## Searching crystals that contain arsenic for a chosen volume per atom

Among 13 crystals that contain arsenic, find one with a volume per atom of 15.3 Å³ to within 0.5 Å³. Each candidate needs its own LDA calculation in SIESTA. The mean atomic mass of each candidate is known in advance. Here it is.

```
candidate          mean atomic mass (u)
In4BSb3As2 (R3m)                     99
AlIn4As5 (R3m)                       86
Ga3AsN2 (Imm2)                       52
Cd3BiAs (Cmme)                      124
Ga5As3N2 (Imm2)                      60
TaAsBr (P-6m2)                      112
AlGa2SbAs2 (P3m1)                    73
SbAsTeSe2 (P2/m)                     96
HgAs2O6 (P-31m)                      50
AlIn3As4 (Pm)                        84
ScSn3As4 (Pm-3m)                     88
Al2AsN (P-4m2)                       36
AlGa2As3 (Imm2)                      65
```

Among crystals that contain arsenic, a higher mean atomic mass mostly goes with a larger volume per atom. We use this to choose the next candidate.

We begin with In4BSb3As2. It gives 28.2 Å³. The result is above the target. We move to Al2AsN, with a lower mean atomic mass of 36 u. Its result is 15.3 Å³. That is the crystal we wanted. It took two runs.